### Screening crystals that contain sulfur by band gap

Task: among 11 crystals that contain sulfur, find one with a band gap of 4.09 eV to within 0.09 eV. Candidates are calculated one after another with CAM-B3LYP in VASP 6.6.1.

Known mean atomic mass values for the candidates:

```
candidate	structure	mean atomic mass (u)
HgPbS2	P-4m2	117.98
ZnCu2SnSe2S2	Fmm2	66.66
AlAgS2	P3m1	49.74
Al2GaAg3S6	P31m	53.30
TiZnCu2Se2S2	Fmm2	57.80
PbS	zinc blende	119.63
Zn2AlAgS4	I-42m	49.23
HgS	zinc blende	116.33
Hg3PbS4	P-43m	117.15
LiInS2	R-3m	46.47
ZnAlCdAgS4	I-4	55.11
```

For crystals that contain sulfur, past results show mean atomic mass and band gap mostly moving in opposite directions: a higher mean atomic mass, a smaller band gap. That steers the search.

Run 1 is Hg3PbS4, and the band gap comes out as 3.52 eV. That falls short. Trying a lower mean atomic mass with HgS (116.33 u) gives 2.69 eV. That went the wrong way for HgS. Mean atomic mass clearly isn't the whole story, but the search goes on. Next comes TiZnCu2Se2S2, chosen for its lower mean atomic mass of 57.80 u because the last result was too low, and it yields 4.08 eV. So this crystal is the one the search was after. Done after three runs.